The target is a minimum direct gap of 2.133 eV for K2TaNbO6 (R3m), within 0.004 eV, and the setting to be found is the biaxial strain in the (0001) plane. All runs use PBEsol in FLEUR MaX-R8.1. Before these calculations, the structures were relaxed with LDA. Runs are possible at -2.25, -1.5, -0.75 and 0 % and at no other setting.

Starting at 0 %, the calculation gives 2.189 eV. The starting setting sat at the edge of what is available, and the value it produced is too high. That leaves only settings on one side. Running −1.5 % next gives 2.132 eV. This meets the tolerance, and no further runs are needed. By interpolation between the runs, the setting for exactly 2.133 eV is about −1.474 %.